The question addressed here is what biaxial strain in the (0001) plane gives MoTeSe (R3m) a band gap of 0.47 eV, to within 0.01 eV. Each step is a calculation with LDA, carried out in Elk. All structures were relaxed with PBE+D3(BJ) in an earlier step, and were not relaxed again for these calculations. The available settings are limited to -2.4, -1.2, 0, +1.2 and +2.4 %.

Starting at 0 %, the value obtained is 0.54 eV. As the result exceeds the target and one run cannot indicate the way to go, a further calculation is done at −2.4 %, with a result of 0.64 eV. Drawing a straight line through the last two results puts the target near +1.7 %. At +1.2 %, the nearest setting available, the value is 0.49 eV. The change was in the right sense but insufficient, so +2.4 % is tried, with a result of 0.47 eV. The value is accepted, being within the tolerance, and the search ends.